### Biaxial strain in the (110) plane as a route to a target strain normal to the plane in Mn2Al (I4/mmm)

Task: find the biaxial strain in the (110) plane that gives Mn2Al (I4/mmm) a strain normal to the plane of 0.6 %, within 0.1 %. The answer comes from PBEsol calculations done in the unnamed code. The available settings are -1, -0.5, +0.5 and +1 %, and no others can be run.

The first setting is +0.5 %, and it gives -0.3 %. So far the result is too low. It is known that a crystal that is stretched in a plane usually gets thinner across it. This points to -1 % as the next setting, which gives 0.6 %. This is within the tolerance, and the search ends after two runs.